### Selecting from crystals of space group I4_1md by minimum direct gap

This section searches 9 crystals of space group I4_1md for one with a minimum direct gap of 3.91 eV, within 0.09 eV, calculating one candidate at a time with GLLB-SC in GPAW 26.7.0. Structural relaxation preceded the calculations and was done with PBE. The following table lists the known mean atomic mass of every candidate.

| candidate | mean atomic mass (u) |
|---|---|
| Bi2TeS2 | 121.94 |
| CaMgHN | 19.85 |
| SiGeO4 | 27.45 |
| Ba2S3 | 74.17 |
| NbNO | 40.97 |
| Ga2TeS2 | 66.23 |
| NbN | 53.46 |
| TiSiO4 | 23.32 |
| TaAlO4 | 45.32 |

Since earlier results for crystals of space group I4_1md show a smaller minimum direct gap mostly where the mean atomic mass is higher, the candidates are chosen with this in mind. The search begins with TiSiO4, which gives 3.73 eV. With the value below the target, CaMgHN is tried next for its lower mean atomic mass of 19.85 u. The result is 3.87 eV. With this crystal found, the search is complete after two runs.